## Selecting a crystal from sheets that contain selenium by its electron affinity

This search looks among 9 sheets that contain selenium for one whose electron affinity is 5.339 eV within 0.050 eV, calculating candidates one by one with rev-vdW-DF2 in VASP. The crystal structures used here had been relaxed beforehand with a different method, PBE+D3(BJ).

The candidates and their band gaps, known from earlier calculations, are listed below.

| candidate | form | band gap (eV) |
|---|---|---|
| WMoSe4 | 3 layers | 0.958 |
| ReSeS | 2 layers | 1.259 |
| Mo2SeS3 | single layer | 1.703 |
| ZrHf3Se7S | 2 layers | 0.378 |
| GeSnSe4 | single layer | 0.197 |
| MoSeS | single layer | 1.680 |
| MoSe2 | 4 layers | 0.824 |
| HfSe2 | 5 layers | 0.331 |
| Bi2Te2Se | 3 layers | 0.362 |

Since earlier results for sheets that contain selenium show a larger band gap mostly accompanying a smaller electron affinity, the search among them relied on this tendency.

1. We begin with GeSnSe4, which gives 5.715 eV.
2. Since the result lies above the target, we turn to a crystal with a larger band gap, namely Bi2Te2Se (0.362 eV), which yields 4.847 eV.
3. A linear estimate from the last two results places the target near a band gap of 0.268 eV, so we take HfSe2, the closest remaining candidate at 0.331 eV, which yields 5.339 eV.

This is the crystal that was sought, and the search ends here.